Among 15 crystals that contain tantalum, the workflow seeks one with a transverse speed of sound within 0.090 km/s of 2.632 km/s, calculating the transverse speed of sound with PBEsol in the unnamed plane-wave code for one candidate at a time. The following volumes per atom come from earlier calculations on the candidates.

| candidate | structure | volume per atom (Å³) |
|---|---|---|
| Ta2NbVC4 | P4/mmm | 10.5 |
| Ta3MoC2 | P3m1 | 13.3 |
| TaNbN | P3m1 | 13.3 |
| TaMoC2 | P-3m1 | 10.9 |
| TiTaNbN3 | Amm2 | 10.3 |
| TaMoCS | P3m1 | 12.6 |
| TiTa2Mo3 | P4/mmm | 16.0 |
| TaWN | P3m1 | 12.6 |
| TaAlC2 | P4/mmm | 10.4 |
| Ta8Au | I4/mmm | 17.5 |
| TaW7 | Pm-3 | 16.2 |
| Ta4Cu3 | P6/mmm | 14.9 |
| Ta3SiC2 | P6_3/mmc | 12.6 |
| TaWMo2 | Cmm2 | 15.9 |
| Ta8NiPt3 | P422 | 16.8 |

For crystals that contain tantalum, the transverse speed of sound is mostly lower where the volume per atom is larger, according to earlier results. The next candidate is chosen on this basis.

Run 1: Ta8NiPt3, giving 2.473 km/s. To raise the result, TaW7 is tried, with a smaller volume per atom of 16.2 Å³. It gives 2.572 km/s. This crystal is the one sought, and the search ends.